Finding the biaxial strain in the (111) plane that gives SrSi2 (P4_132) the density I want

To find the biaxial strain in the (111) plane at which SrSi2 (P4_132) has a density of 3.52 g/cm³ (within 0.01 g/cm³), I ran a series of PET-OMat-S calculations with UPET 0.3.1. Keep in mind that the available settings are limited to -4.5, -3, -1.5 and 0 %.

The first run, at 0 %, gives 3.38 g/cm³. The value so far is too low, and since stretching a crystal usually lowers its density, the next setting to try is -1.5 %, which gives 3.46 g/cm³. From a straight line through the last two runs, the target should be met at around -2.6 %. The closest setting is -3 %, and it gives 3.52 g/cm³. That meets the target within the tolerance, so we can stop here.